We look among 15 crystals of the CdI2 type for one with a Fermi velocity of 6.4 ×10⁵ m/s, within 0.2 ×10⁵ m/s. Each candidate is calculated separately with LDA in FLEUR. We did not relax the structures again, since they had already been relaxed with PBE+D3(BJ).

The mean atomic mass is already known for every candidate and is listed below.

```
candidate	mean atomic mass (u)
PdTe2	120.54
IrS2	85.45
FeSe2	71.26
SiTe2	94.43
TiTe2	101.02
NiTe2	104.63
TaSe2	112.96
VS2	38.35
RuS2	55.06
IrSe2	116.72
ZrTe2	115.47
TiSe2	68.60
TiCl2	39.59
RhTe2	119.37
TiS2	37.33
```

Earlier results for crystals of the CdI2 type show that those with a higher mean atomic mass mostly have a higher Fermi velocity. We use this to decide which candidate to try next. The first calculation, for TaSe2, gives 5.7 ×10⁵ m/s. With the value too low, the next choice is PdTe2, which has a higher mean atomic mass of 120.54 u and gives 6.8 ×10⁵ m/s. A linear estimate from the last two points suggests a mean atomic mass near 117.78 u. The closest remaining candidate is IrSe2, at 116.72 u, which gives 4.5 ×10⁵ m/s. As the value falls short of the target, the next candidate is chosen with a higher mean atomic mass. This is RhTe2 (119.37 u), which yields 6.6 ×10⁵ m/s. This crystal matches the target of 6.4 ×10⁵ m/s, and the search ends after four runs.